### A survey of crystals that contain iridium for a chosen formation energy

The question here is which of 11 crystals that contain iridium has a formation energy of -2.1902 eV/atom, within 0.0900 eV/atom, with the formation energy calculated for one candidate at a time at the LDA level in SIESTA. For each of the candidates, the mean nearest-neighbour distance has already been calculated in earlier work, and these values are collected in the table below.

\begin{tabular}{lrr}
\hline
candidate & structure & mean nearest-neighbour distance (Å) \\
\hline
PdIrGe & P6\_3/mmc & 2.54 \\
ZrHfIrP & Pm & 2.57 \\
TaIrSi2 & Pmc2\_1 & 2.40 \\
IrRuO4 & Cmmm & 1.93 \\
NbIr & P4/mmm & 2.77 \\
Au3PtIr2 & P4mm & 2.71 \\
TiIr2WO8 & Cmm2 & 1.91 \\
TiNbIr2O8 & Imm2 & 1.93 \\
NbIr2RuO8 & Imm2 & 1.95 \\
IrP4 & Immm & 2.35 \\
TiIrO4 & Cmmm & 1.95 \\
\hline
\end{tabular}

Since earlier results for crystals that contain iridium show that those with a larger mean nearest-neighbour distance mostly have a higher formation energy, the mean nearest-neighbour distance of each candidate offered a guide to where its formation energy would lie. The first calculation, for NbIr2RuO8, returns -1.7689 eV/atom. Because the last value is too high, IrRuO4 is chosen next for its smaller mean nearest-neighbour distance of 1.93 Å, yielding -1.4029 eV/atom. That IrRuO4 moves the result away from the target shows the limits of the rule of thumb, since the mean nearest-neighbour distance is not all that counts. As the result exceeds the target, the search turns to a crystal with a smaller mean nearest-neighbour distance, namely TiIr2WO8 (1.91 Å), and obtains -2.2303 eV/atom. At -2.2303 eV/atom, TiIr2WO8 meets the target, completing the search in three runs.